# Strain normal to the plane of Zn2CdO3 (P3m1) as a function of biaxial strain in the (0001) plane

Using MACE-MPA-0 in MACE 0.3.16, runs at several settings of the biaxial strain in the (0001) plane are made until the strain normal to the plane of Zn2CdO3 (P3m1) lies within 0.2 % of 1.8 %. Calculations are available only at -2, -1, +1 and +2 %.

At -1 %, the first run yields 0.9 %. The value so far is too low. Since a crystal that is stretched in a plane usually gets thinner across it, the next setting is -2 %, which gives 1.8 %. This meets the target of 1.8 % within the tolerance, and no further runs are needed.